Using GPAW with PBE, we search for the share of Sc replaced by Pb at which ScSe (rock salt) reaches a density of 7.3 g/cm³, within 0.1 g/cm³. Calculations are available only at the following settings: 0, 25, 50, 75 and 100 %.

A first run at 0 % yields 5.0 g/cm³.

Since the first run already sat at one end of the range of settings and its value was too low, the remaining candidates all lie on one side of it. Of these, 25 % comes next, and it gives 5.9 g/cm³.

From a straight line through the two most recent results, the target lies at about 64 %. So the next run is at 75 %, the nearest available setting. It gives 7.3 g/cm³.

The result lies within the tolerance, so no further runs are needed.